Target maximum zone-centre phonon frequency without LO shift among crystals that contain nickel

This page records a search among 12 crystals that contain nickel for a maximum zone-centre phonon frequency without LO shift of 637.89 cm⁻¹, within 20.00 cm⁻¹. Each candidate is calculated in turn with PBEsol in VASP 6.6.1. From earlier calculations, the following values of mean nearest-neighbour distance are available for the candidates:

```
candidate,mean nearest-neighbour distance (Å)
Al2Ni (CdI2 type),2.4540
Al2NiCu (P-6m2),2.4781
Cs2NiF6 (Fm-3m),2.0932
Al5CoNi4 (P4/mmm),2.4695
NiMoSi (half-Heusler),2.3986
Mn2CoNi (P4/mmm),2.4580
Al2CoNi (Cmmm),2.4577
Ni2Au (I4/mmm),2.4736
ScNi3B2 (P6/mmm),2.1859
TiNiSb (half-Heusler),2.5429
ZrNiGe2 (P4/nmm),2.5532
NbAlCoNi (Pmmm),2.5339
```

For crystals that contain nickel, earlier results indicate that the maximum zone-centre phonon frequency without LO shift is mostly lower when the mean nearest-neighbour distance is larger. This trend was applied when selecting candidates.

The search is started with ZrNiGe2. Its maximum zone-centre phonon frequency without LO shift is found to be 272.25 cm⁻¹.

Since the value is too low, a smaller mean nearest-neighbour distance is looked for. Cs2NiF6 (2.0932 Å) is chosen and gives 624.53 cm⁻¹.

With this, the sought crystal is found, and no further candidates were calculated.